## Controlling the volume per atom of W3MoSe8 (Imm2) through the biaxial strain in the (010) plane

The question is at which biaxial strain in the (010) plane the volume per atom of W3MoSe8 (Imm2) reaches 19.35 Å³, within 0.07 Å³. Calculations with PBE+D3(BJ) in VASP provide the answer. Only the settings -4.5, -3, -1.5 and 0 % can be examined, as the runs are restricted to these values.

Starting at -4.5 %, the calculation gives 18.43 Å³. It is known that stretching a crystal usually gives it more volume. As the result so far was too low, the search continued with -3 %, yielding 18.89 Å³. According to a linear estimate from the last two runs, the target lies near -1.5 %. At -1.5 %, the nearest setting available, the calculation yields 19.36 Å³. With 19.36 Å³ at -1.5 %, the value agrees with the target of 19.35 Å³, which completes the search.